Among 10 crystals of three elements, which one has a Debye temperature of 184 K? The tolerance is 20 K. Candidates are calculated one after another with PBEsol in VASP.

For every candidate, the mean atomic mass is known in advance. It is listed below.

\begin{tabular}{lrr}
\hline
candidate & structure & mean atomic mass (u) \\
\hline
YClO & P4/nmm & 47 \\
Li2PtH4 & I4/mmm & 30 \\
CaZn2O3 & I-4m2 & 36 \\
Mg2NiO3 & Immm & 26 \\
Si3GeC4 & P-43m & 26 \\
Ca4Se3O & Pm-3m & 52 \\
Ca2SeO & P4/mmm & 44 \\
LiLa2Rh2 & P4/mbm & 98 \\
SrPb3S4 & Pm-3m & 105 \\
MgHgSe2 & P3m1 & 96 \\
\hline
\end{tabular}

Within crystals of three elements, the mean atomic masses and Debye temperatures from earlier results mostly move in opposite directions. A higher mean atomic mass thus points to a lower Debye temperature. This guides which candidate is tried next. The search begins with Li2PtH4, which gives a Debye temperature of 272 K. Too high, so we move to a higher mean atomic mass. The candidate is Ca2SeO, at 44 u. The calculation yields 433 K. Against the trend, Ca2SeO gives a result further from the target. The search goes on, with mean atomic mass as a guide but not a rule. To lower the result, Ca4Se3O is chosen, whose mean atomic mass is higher (52 u). Its value is 375 K. This is too high. A crystal with a higher mean atomic mass is next: MgHgSe2, with 96 u. It gives 172 K. This matches the target of 184 K within the tolerance. It is the crystal that was sought.